Using PET-MAD-S 1.6 in UPET, we calculate the transverse speed of sound of 9 crystals of space group Fmm2 that contain sulfur one at a time until we find one at 2.03 km/s, within 0.04 km/s.

The table below lists the mean nearest-neighbour distance of each candidate, taken from earlier calculations.

| candidate | mean nearest-neighbour distance (Å) |
|---|---|
| Pb2SeS3 | 2.47 |
| Zn2AlAgSe2S2 | 2.36 |
| Ag2HgSnTe2S2 | 2.58 |
| Na2HgSnTe2S2 | 2.61 |
| Cu2HgSiSe2S2 | 2.28 |
| TiZnCu2Se2S2 | 2.32 |
| Mg2Ge2SeC2S | 2.13 |
| ZnCu2SnSe2S2 | 2.36 |
| ZnCu2PbSe2S2 | 2.37 |

For crystals of space group Fmm2 that contain sulfur, previous results suggest that the mean nearest-neighbour distance and the transverse speed of sound tend to move in opposite directions: a larger mean nearest-neighbour distance mostly means a lower transverse speed of sound. The search makes use of this.

A first run for Na2HgSnTe2S2 yields 1.23 km/s. The result is below the target, which points to a crystal with a smaller mean nearest-neighbour distance. Next is ZnCu2PbSe2S2 (2.37 Å), giving 2.02 km/s. This crystal meets the target within the tolerance, so no further candidates were needed after two runs.